Using vdW-DF-cx in SIESTA, we calculate the band gap of 10 crystals that contain nitrogen one by one until a value of 0.80 eV, within 0.09 eV, is found. The calculations start from structures that had been relaxed with PBEsol. The table below lists the known mean atomic mass of every candidate.

\begin{tabular}{lr}
\hline
candidate & mean atomic mass (u) \\
\hline
Hf2NbCN2 (P3m1) & 81.7 \\
YScGaN3 (Cm) & 40.9 \\
Si5CN8 (I-4) & 18.9 \\
InAlN2 (R3m) & 42.5 \\
ZrHfN2 (I4\_1/amd) & 74.4 \\
MoN (P6\_3/mmc) & 55.0 \\
GaAlN2 (I-42d) & 31.2 \\
Mo2AlN (P6\_3/mmc) & 58.2 \\
TiNb2MoN4 (P3m1) & 48.2 \\
YScAlN3 (P3m1) & 33.8 \\
\hline
\end{tabular}

Earlier results for crystals that contain nitrogen show that those with a higher mean atomic mass mostly have a smaller band gap. This tendency guides the choice among the candidates. For MoN, the first candidate, the band gap comes out as 0.00 eV. With the result below the target, we continue with YScGaN3, whose mean atomic mass is lower at 40.9 u. It gives 0.74 eV. No further crystals need to be examined, since this one meets the target within the tolerance.